The task is to pick from 11 crystals of three elements the one whose mean nearest-neighbour distance is 1.7308 Å, to within 0.0300 Å. Each candidate in turn is calculated with LDA, using VASP 6.6.1.

The candidates and their known mean atomic mass are as follows.

```
candidate,mean atomic mass (u)
LiHgN (half-Heusler),73.8
Ge5SnN8 (R-3m),42.4
Y2Si2O7 (C2/m),31.5
NbMoN2 (P6_3/mmc),54.2
AlIn6P7 (I-4m2),66.6
Rb2Sn2O3 (R-3m),65.2
Hg7Te5S2 (Cm),150.4
Mn3FePt12 (P4/mmm),160.1
In3Cu3Sb2 (Pmm2),97.3
TiWSi2 (R-3m),72.0
BaSrO2 (Imma),64.2
```

Among crystals of three elements, those with a higher mean atomic mass mostly have a larger mean nearest-neighbour distance, according to earlier results. The search follows this. Starting with In3Cu3Sb2, we obtain 2.6542 Å. The value is too high. Next comes Y2Si2O7, whose mean atomic mass is lower, at 31.5 u. It gives 1.7359 Å. The target was 1.7308 Å, and this crystal meets it. We stop after two runs.